The aim was a volume per atom of 17.09 Å³ for NiAuSn (I4/mmm), within 0.01 Å³, by varying the strain along [100] under uniaxial stress. Calculations used r2SCAN+rVV10 in the unnamed plane-wave code. Only -1.5, -0.75, 0, +0.75 and +1.5 % are available as settings for the runs.

The run at 0 % gives 17.00 Å³. The current result is too low. Because stretching a crystal usually gives it more volume, the search moved to +0.75 %, which gave 17.05 Å³. A straight line through the last two runs points to about +1.35 %. The run at +1.5 %, the nearest setting, gives 17.09 Å³. The result is close enough to 17.09 Å³, so no further runs were needed.